### Looking for the right effective electron mass among crystals of three elements

We're looking among 8 crystals of three elements for one with an effective electron mass of 0.40 mₑ, to within 0.03 mₑ. We work through them one by one, using PBE in VASP.

For each candidate, the band gap is already known from earlier calculations, as shown in the table.

```
candidate  structure  band gap (eV)
HfSi5N8         R-3m           1.89
Rb5CuSe3       P-62m           0.37
MoTe3O12         R-3           1.63
AlGa3S6           Cm           1.13
ZnPtO3          Cmcm           1.09
CaMoO4      I4_1/amd           3.74
GePN3           Amm2           0.70
Al3GaSe6          R3           0.41
```

Looking at earlier results for crystals of three elements, we see that a larger band gap usually comes with a larger effective electron mass. That tells us where to look.

We begin with CaMoO4 and get an effective electron mass of 1.23 mₑ.

Since the result is above the target, we pick MoTe3O12 with its smaller band gap of 1.63 eV. That gives 0.64 mₑ.

A linear estimate from the last two runs points to a band gap of around 0.77 eV. So next is GePN3, at 0.70 eV, and the result is 0.45 mₑ.

The linear estimate from the last two results says band gap should be about 0.46 eV. We take Al3GaSe6, with 0.41 eV, the closest left, and get 0.06 mₑ.

Think of it as a window on band gap, from 0.41 eV up to 0.70 eV. The results so far, together with the rule behind the search, say the crystal for 0.40 mₑ belongs in there. No candidate we still have untried is inside the window. GePN3 is the closest, with 0.45 mₑ.